We ask at which biaxial strain in the (0001) plane the density of Pd3Pt3Si2Ge (P-62m) reaches 12.71 g/cm³, within 0.01 g/cm³, and answer this with calculations using r2SCAN in VASP. We restrict the runs to 0, +1.2, +2.4 and +3.6 %, and no intermediate settings are computed.

A first run at 0 % returns 12.85 g/cm³.

The value so far is too high. Since stretching a crystal usually lowers its density, the search moves to +1.2 %, which gives 12.78 g/cm³.

Drawing a straight line through the two latest results puts the target near +2.4 %. At +2.4 %, the closest setting on offer, the result is 12.74 g/cm³.

From the last two runs, a linear estimate gives about +3.3 %. The nearest setting we can use is +3.6 %, which yields 12.71 g/cm³.

This meets the target of 12.71 g/cm³ within the tolerance, so no further runs are needed.